Which strain along [001] under uniaxial stress puts the magnetocrystalline anisotropy energy of MnCo (CsCl type) at 0.022 meV/atom, allowing 0.001 meV/atom either way? Runs with PBEsol in VASP provide the answer. Runs were possible at a fixed set of values, namely 0, +1.5, +3 and +4.5 %.

We start at 0 %. The result is 0.000 meV/atom. The first run sat at one end of the range of settings, and its result came out too low. That leaves settings on one side only. The next run, at +1.5 %, gives 0.012 meV/atom. Drawing a straight line through the last two results points to about +2.8 %. The closest setting we can use is +3 %. It gives 0.022 meV/atom. It lies within the tolerance of the target. No further run is needed.